Biaxial strain in the (0001) plane as a control parameter for the in-plane stress of ZrSnSe3S (P3m1)

This section describes a search for the biaxial strain in the (0001) plane that brings the in-plane stress of ZrSnSe3S (P3m1) to 3.0 GPa, with a tolerance of 0.4 GPa. All runs use r2SCAN+D3(BJ) in VASP. No setting other than -2.4, -1.2, +1.2 and +2.4 % can be used in a run.

At +1.2 %, a value of 1.7 GPa is obtained in the first run. The next setting is +2.4 %, since the value so far is too low and more stretching needs more tensile stress. The run with +2.4 % returns 3.2 GPa. The target is thereby met within the tolerance, so no further runs are made. For a result of exactly 3.0 GPa, interpolation between the runs gives a setting of approximately +2.24 %.